# Screening of crystals that contain copper for a given Debye temperature

From a set of 16 crystals that contain copper, a crystal with a Debye temperature of 425 K, within 10 K, is to be found. For this, MACE-MPA-0 calculations in MACE 0.3.16 are carried out on one candidate after another.

The volume per atom of each candidate is known from earlier calculations and is listed below.

<table>
<tr><th>candidate</th><th>structure</th><th>volume per atom (Å³)</th></tr>
<tr><td>CuAgSnBi</td><td>P3m1</td><td>23.132</td></tr>
<tr><td>Co3Cu</td><td>C2/m</td><td>11.201</td></tr>
<tr><td>CuPt8</td><td>I4/mmm</td><td>15.272</td></tr>
<tr><td>Co2NiCu</td><td>I4/mmm</td><td>11.181</td></tr>
<tr><td>NiCu2Ir</td><td>Pmm2</td><td>12.443</td></tr>
<tr><td>Hf2FeCuO6</td><td>R3</td><td>11.946</td></tr>
<tr><td>CdCu7O8</td><td>P3m1</td><td>12.144</td></tr>
<tr><td>Zn4Cd3CuO8</td><td>Cm</td><td>13.859</td></tr>
<tr><td>Cs2CuAuO2</td><td>C2/m</td><td>29.093</td></tr>
<tr><td>Cu3Ag3Pt</td><td>Cmcm</td><td>15.147</td></tr>
<tr><td>Cu2HgSnSe2S2</td><td>Fmm2</td><td>23.678</td></tr>
<tr><td>CoNiCu</td><td>I4mm</td><td>11.308</td></tr>
<tr><td>NiCu2Pt</td><td>R3m</td><td>12.929</td></tr>
<tr><td>Cu2HgSnSe3S</td><td>Cm</td><td>24.593</td></tr>
<tr><td>CoCuAgIr</td><td>P3m1</td><td>14.087</td></tr>
<tr><td>Cu4Hg2GeSnTe8</td><td>Amm2</td><td>30.619</td></tr>
</table>

Earlier results show a trend for crystals that contain copper: those with a larger volume per atom mostly have a lower Debye temperature. Candidates are chosen with this in mind. The first candidate is NiCu2Pt, with a calculated Debye temperature of 339 K. Since the value falls short of the target, the next candidate should have a smaller volume per atom. The calculation for Co2NiCu, whose volume per atom is 11.181 Å³, gives 481 K. The straight line defined by the two most recent results reaches the target at a volume per atom near 11.870 Å³. Accordingly, Hf2FeCuO6 is calculated next, its volume per atom of 11.946 Å³ being the closest among those left. The result is 345 K. Because the result lies below the target, the choice falls on a crystal with a smaller volume per atom, namely Co3Cu (11.201 Å³). The calculated value is 467 K. As the value is too high, a candidate with a larger volume per atom is selected, namely CoNiCu, with 11.308 Å³. Its result is 441 K. This concludes the search without a suitable crystal. The computed values, read together with the search rule, indicate that the wanted volume per atom lies between 11.308 Å³ and 11.946 Å³. The list of untried candidates contains none in that range. The nearest result was 441 K, found for CoNiCu.